Finding the strain along [100] under uniaxial stress that gives BaCaTi2O6 (Imm2) a target volume per atom

Using SevenNet-0 in SevenNet 0.13.0, I searched for the strain along [100] under uniaxial stress that gives BaCaTi2O6 (Imm2) a volume per atom of 12.607 Å³, within 0.010 Å³. The available settings are -3, -2, -1 and 0 %, and I have no runs between them.

I start at 0 %, which gives 12.894 Å³. The value so far is too high. Since stretching a crystal usually gives it more volume, I moved to -2 %, which gave 12.690 Å³. The last two runs, joined by a straight line, point to about -2.8 %. I take -3 % as the nearest setting and obtain 12.601 Å³. This is within the tolerance, so I stopped after three runs.